Crystals of four elements: screening by minimum direct gap

Which of these 13 crystals of four elements reaches a minimum direct gap of 3.3 eV within 0.2 eV? Running them in turn with PBEsol in VASP 6.6.1.

Known mean atomic mass for each candidate:

| candidate | structure | mean atomic mass (u) |
|---|---|---|
| Al3In2AsP4 | Imm2 | 51 |
| Cs2NaGaF6 | Fm-3m | 47 |
| MgGeCS | Pmm2 | 35 |
| HfTi2Pb3O9 | P4mm | 69 |
| Sr2ZrHfO6 | Amm2 | 54 |
| LaAl2BiO6 | R32 | 50 |
| TiSiGeO6 | P2 | 27 |
| Zn3Cd3SnSe7 | R3m | 86 |
| HfSiGeN4 | I2_12_12_1 | 48 |
| Ta2NbVO10 | Cm | 48 |
| AlGa4As4P | I-4m2 | 64 |
| MgZnSi2O6 | R3 | 24 |
| SrLa2P2Cl2 | Cc | 71 |

Earlier results on crystals of four elements: as the mean atomic mass rises, the minimum direct gap mostly falls. A higher mean atomic mass usually means a smaller minimum direct gap. This guides which candidate to try.

Run 1 is Zn3Cd3SnSe7. Its minimum direct gap comes out at 0.5 eV. Too low a result points to a lower mean atomic mass, and Sr2ZrHfO6, at 54 u, is calculated next, yielding 3.8 eV. From the last two results, a straight line points to a mean atomic mass of about 59 u. Ran AlGa4As4P (64 u): 0.9 eV. End of search. Going by the results and the rule used, the mean atomic mass we want is between 54 u and 64 u. No candidate left to try is in that window. Nearest so far: Sr2ZrHfO6 (3.8 eV).